We search among 15 crystals of two elements for one whose effective hole mass equals 0.56 mₑ to within 0.08 mₑ. Each candidate is calculated in turn, using LAK in VASP 6.6.1. From earlier calculations, we know the minimum direct gap of each candidate. The values are collected in the table below.

```
candidate           minimum direct gap (eV)
CdTe (zinc blende)                     1.12
Si9Sn (I-4m2)                          0.80
GaP (wurtzite)                         2.11
TeO2 (P4_12_12)                        3.62
InP (zinc blende)                      1.35
SnC7 (P-43m)                           1.83
AlAs (wurtzite)                        2.49
GeC7 (P-43m)                           3.08
KI (CsCl type)                         4.39
GaN (wurtzite)                         2.50
AlAs (Pa-3)                            1.02
MgTe (wurtzite)                        3.22
MgO (P4_2/mnm)                         4.27
Ge2O3 (P2_1/c)                         2.39
Pb2O3 (P2_1/c)                         1.45
```

In earlier results for crystals of two elements, a larger minimum direct gap has mostly been accompanied by a larger effective hole mass. We use this trend to decide which of the candidates to examine.

For the first candidate, GeC7, the effective hole mass is found to be 0.34 mₑ.

Being below the target, the result points toward a larger minimum direct gap, so we calculate MgTe (3.22 eV) and find 0.52 mₑ.

This is within the tolerance around the target of 0.56 mₑ, so the crystal sought has been found.